Target: a pressure of −3.9 GPa for PbSe (rock salt), within 0.1 GPa. The isotropic strain is varied, and each run is calculated with LDA in the unnamed code. Runs can be made at -2.5, -0.5, +0.5, +1, +1.5, +2, +2.5 and +3 % and at no other settings.

The run at +1.5 % comes first and gives −2.3 GPa. The result so far is too high. The search continues on the side indicated by the fact that compressing the lattice raises the pressure, with +2.5 % giving −3.7 GPa. Continuing in the same direction, a run at +3 % gives −4.2 GPa. Settings +2.5 % and +3 % are neighbours, and their results lie on either side of the target, −3.9 GPa. Neither is within tolerance, so no setting qualifies. The closest result is −3.7 GPa, for +2.5 %, and a straight line between the two reaches the target at about +2.70 %.